We search 10 crystals of space group P-3m1 for a basal-plane phonon-limited resistivity at 300 K of 8.4 μΩ cm, allowing 0.5 μΩ cm. The candidates are calculated one after another with PBEsol, using the unnamed plane-wave code. The Drude plasma energy of the candidates, from earlier calculations, is as follows.

```json
[
  {"candidate": "CuAuGe2", "Drude plasma energy (eV)": 7.7},
  {"candidate": "Zr2TaC3", "Drude plasma energy (eV)": 5.1},
  {"candidate": "In3Pd2", "Drude plasma energy (eV)": 5.7},
  {"candidate": "RhRu", "Drude plasma energy (eV)": 7.5},
  {"candidate": "CuAuSn2", "Drude plasma energy (eV)": 7.8},
  {"candidate": "Ti2TaC3", "Drude plasma energy (eV)": 5.2},
  {"candidate": "Hf2TaC3", "Drude plasma energy (eV)": 5.2},
  {"candidate": "Hf2TiN3", "Drude plasma energy (eV)": 7.3},
  {"candidate": "CuIr", "Drude plasma energy (eV)": 6.4},
  {"candidate": "TiAg", "Drude plasma energy (eV)": 3.0}
]
```

For crystals of space group P-3m1, earlier results show that Drude plasma energy and basal-plane phonon-limited resistivity at 300 K mostly move in opposite directions: a higher Drude plasma energy usually means a lower basal-plane phonon-limited resistivity at 300 K. The choice follows from this.

1. We begin with Ti2TaC3. Its basal-plane phonon-limited resistivity at 300 K comes out as 16.1 μΩ cm.
2. To bring the value down, we pick a crystal whose Drude plasma energy is higher: In3Pd2, at 5.7 eV. The result is 8.1 μΩ cm.

No further crystals need to be checked, since this one is within the tolerance of the target.